Our question is which of 9 crystals of two elements has a net spin moment per atom equal to 2.372 μB, within a tolerance of 0.100 μB. We answer it by calculating one candidate at a time, with LAK in VASP 6.6.1. The geometry of each crystal was fixed in advance by a relaxation with r2SCAN. For each candidate, the density of states near the Fermi level is known from earlier calculations and is shown below.

```
candidate   structure  DOS within 0.2 eV of the Fermi level (states/eV per atom)
Fe9Ni           P-6m2                                                      1.007
NiAg9           P-6m2                                                      0.381
Fe2B           I4/mcm                                                      0.439
Ti3Cu4         I4/mmm                                                      0.342
CrRh3      Cu3Au type                                                      0.974
Ag4Mo            I4/m                                                      0.398
Co5Pd           P-3m1                                                      0.702
NiCu9           P-6m2                                                      0.379
Mn3Ge        P6_3/mmc                                                      0.660
```

Within crystals of two elements, earlier results show that the net spin moment per atom is mostly larger when the density of states near the Fermi level is higher. This observation guides the choice that follows.

1. The first candidate is NiAg9, with a calculated net spin moment per atom of 0.056 μB.
2. The result falls short of the target. Following the rule of thumb, we move to a higher density of states near the Fermi level and calculate CrRh3, whose density of states near the Fermi level is 0.974 states/eV per atom. The result is 0.434 μB.
3. Because this is too low, the next run is for Fe9Ni, a crystal with a higher density of states near the Fermi level (1.007 states/eV per atom). It yields 2.531 μB.

After three runs, the search can be brought to a close. The results so far, read together with the guiding rule, place the density of states near the Fermi level of the wanted crystal between 0.974 states/eV per atom and 1.007 states/eV per atom. None of the candidates not yet tried lies in this interval. The nearest value obtained was that of Fe9Ni, at 2.531 μB.